Which of 10 crystals of space group P3m1 has an elastic constant C13 of 39.13 GPa, within 4.00 GPa? Candidates are calculated one by one, using PET-MAD-S 1.6 in UPET. The table below lists the mean nearest-neighbour distance of every candidate, as obtained in earlier calculations.

```
candidate	mean nearest-neighbour distance (Å)
V2WCN2	2.10
AlGa2SbP2	2.41
Mg2Zn3BeTe6	2.62
Na3Li3P2	2.67
TaNb2Si3C6	1.96
Si11Sn	2.38
Si4GeSnC2	2.06
Ga3P2N	2.15
ZnHgSeS	2.46
InAuSe2	2.57
```

For crystals of space group P3m1, previous results indicate that the elastic constant C13 is mostly lower where the mean nearest-neighbour distance is larger. The choice of the next candidate follows this trend.

We began with V2WCN2, which gives 112.09 GPa. Being too high, this points towards a larger mean nearest-neighbour distance. The candidate InAuSe2, with a mean nearest-neighbour distance of 2.57 Å, gives 14.82 GPa. From the last two results, a linear estimate puts the target at a mean nearest-neighbour distance of roughly 2.45 Å. Among those left, ZnHgSeS is nearest with 2.46 Å. It yielded 37.77 GPa. This crystal fits the target, and the search stops here.